# Finding the right thickness of a film with (0001) faces for a chosen mean nearest-neighbour distance in AlGaO3 (R-3)

The question here is which thickness of a film with (0001) faces brings the mean nearest-neighbour distance of AlGaO3 (R-3) to 1.8811 Å, within 0.0020 Å. We answer it with PBE calculations in Quantum ESPRESSO 7.5. Runs are possible at 4.5, 8.9, 13.4 and 17.9 Å, and at no other settings.

To begin with, a run at 8.9 Å gives 1.8741 Å. That lies below the target. To see which way to go, a second run is made at 17.9 Å, and it gives 1.8863 Å. The target lies between the results at 8.9 Å and 17.9 Å, so the next run is at 13.4 Å, in between. It gives 1.8812 Å. This is close enough to the target of 1.8811 Å, and the search stops.